This section finds the biaxial strain in the (001) plane at which Ni2SiGe (Pmc2_1) has a strain normal to the plane of -1.56 %, within 0.30 %. The runs use WC in SIESTA 5.4.2. Values can be obtained at -3, -1.5, +1.5 and +3 %, but not in between.

The first setting is +3 %. It gives -2.83 %. The result so far is too low. Since a crystal that is stretched in a plane usually gets thinner across it, the next setting is +1.5 %. It gives -1.45 %. The result is close enough to the target. The search took two runs. By interpolation between the runs, -1.56 % itself would lie at about +1.62 %.